## Which of the crystals that contain carbon reaches the wanted volume per atom

The goal is to find, among 9 crystals that contain carbon, one with a volume per atom of 8.9 Å³ ± 0.3 Å³. Each candidate is calculated with PBE+D3(BJ) in Quantum ESPRESSO 7.5. The candidates and their known mean atomic masses are listed here.

| candidate | mean atomic mass (u) |
|---|---|
| GeSiC2 (I-42d) | 31 |
| SiC (WC type) | 20 |
| BaGeCO (P3m1) | 59 |
| GePbCO (P3m1) | 77 |
| HC (P-3m1) | 7 |
| GeC (wurtzite) | 42 |
| LiC12 (P6/mmm) | 12 |
| SiC (P6_3mc) | 20 |
| Li2C3 (C2/m) | 10 |

For crystals that contain carbon, earlier results link a higher mean atomic mass to a larger volume per atom in most cases. This trend guides which candidate is tried next.

1. Starting with HC, we obtain a volume per atom of 6.3 Å³.
2. Too low. The next candidate, SiC (WC type), has a higher mean atomic mass of 20 u and gives 8.8 Å³.

It is the crystal that was looked for, found after two runs.